## The volume per atom of Fe (hcp) as a function of biaxial strain in the (0001) plane, and where it hits the target

This search concerns Fe (hcp): which biaxial strain in the (0001) plane gives a volume per atom of 10.05 Å³, within 0.01 Å³? Each run is a PET-MAD-S 1.6 calculation in UPET 0.3.1. We can only run the calculations at 0, +0.5, +1 and +1.5 %.

The search opens with a run at 0 %, which gives 9.84 Å³. The value so far is too low. Since stretching a crystal usually gives it more volume, we move to +0.5 %, which gives 9.91 Å³. A straight line through the last two runs reaches the target at about +1.50 %. The nearest available setting is +1.5 %, which gives 10.05 Å³. That is within the tolerance, and the search ends after three runs.